# Pressure as a means to set the density of NaTaN2 (R-3m)

At which pressure does the density of NaTaN2 (R-3m) come to 8.26 g/cm³, within 0.03 g/cm³? This is answered with MACE-MPA-0 in MACE 0.3.16. The available runs are limited to 0, 2.5, 5, 7.5 and 10 GPa.

A first run is made at 5 GPa. The result is 8.11 g/cm³.
The result so far is too low. Since pressure raises the density, the next setting is 7.5 GPa. It gives 8.26 g/cm³.
That is within the tolerance, so no further run is needed.